Matching a desired band gap within crystals that contain magnesium

Calculations with PBE0@PBE in GPAW 26.7.0 were performed for one candidate at a time, in order to identify among 13 crystals that contain magnesium one whose band gap is 6.90 eV, within 0.20 eV. The structures used had been relaxed beforehand with r2SCAN. Known values of mean atomic mass for the candidates are given in the table.

```
candidate,mean atomic mass (u)
MgZnTeSe (P3m1),74
MgCd7O8 (Cm),59
MgZrCdGeO6 (R3),40
BaMgBr2F2 (Cm),60
Mg4PBr5 (P-62m),53
MgZn3Se3S (Pm),61
Mg6TeSeO12 (R-3),27
MgCdHgSe3 (P3m1),96
SrMgO2 (P4/mmm),36
MgZn2CdO4 (Pm),41
BaMgC2O6 (R-3m),28
Mg6WTeO12 (R-3),32
Mg2SiH2O5 (Imm2),16
```

For crystals that contain magnesium, earlier results indicate that the band gap is mostly smaller where the mean atomic mass is higher. This was taken into account when the candidates were chosen.

For MgZn2CdO4, the first candidate, the calculation gave 3.05 eV. Too low a result led to the choice of a crystal with a lower mean atomic mass, namely Mg2SiH2O5 (16 u), which yielded 6.98 eV. With this, the sought crystal was found after two runs in total.